### What biaxial strain in the (001) plane brings Sr2SnO4 (I4/mmm) to the wanted band gap

The task is to find the biaxial strain in the (001) plane at which Sr2SnO4 (I4/mmm) has a band gap of 2.51 eV, to within 0.02 eV. The band gap is calculated with PBE in Quantum ESPRESSO. The available settings are -1.5, -0.75, 0, +0.75 and +1.5 %, and no other values can be run.

At 0 %, the first calculation gives 2.56 eV.

Since the result is too high and one point alone does not give a direction, a second run follows at -0.75 %. The result is 2.64 eV.

A linear estimate based on the last two runs gives about +0.47 %. Running at the nearest setting, +0.75 %, yields 2.48 eV.

The settings 0 % and +0.75 % are neighbours, and the target of 2.51 eV lies between their results, but neither result is within the tolerance. The closer of the two is +0.75 %, with 2.48 eV. A straight line between the two results reaches the target at about +0.47 %.